At which pressure does the density of Co2NiRuSi8 (R3m) reach 5.48 g/cm³, within 0.01 g/cm³? We answer this with PBEsol calculations in VASP 6.6.1. We can only run the calculations at 0, 2.5, 5 and 7.5 GPa.

The first run, at 2.5 GPa, gives 5.36 g/cm³. The value so far is too low. Since pressure raises the density, we move to 5 GPa, which gives 5.42 g/cm³. Following a straight line through the two latest results, the target should lie near 7.5 GPa. The run at 7.5 GPa, the nearest setting, gives 5.49 g/cm³. The result matches the target within the tolerance, so we stop here.

For reference, here are all the runs from this search, in the order they were carried out:

| pressure (GPa) | density (g/cm³) |
|---|---|
| 2.5 | 5.36 |
| 5 | 5.42 |
| 7.5 | 5.49 |